Target: a density of 7.85 g/cm³ for NiRuSi2 (P4/mmm), within 0.01 g/cm³. Calculations with r2SCAN in VASP 6.6.1 search over pressure. Runs can be made at 0, 1.5, 3 and 6 GPa and at no other settings.

The first run, at 3 GPa, gives 7.76 g/cm³.

The value so far is too low. Since pressure raises the density, the next run uses 6 GPa, which gives 7.85 g/cm³. That meets the target of 7.85 g/cm³ within tolerance. The search stops here, after two runs.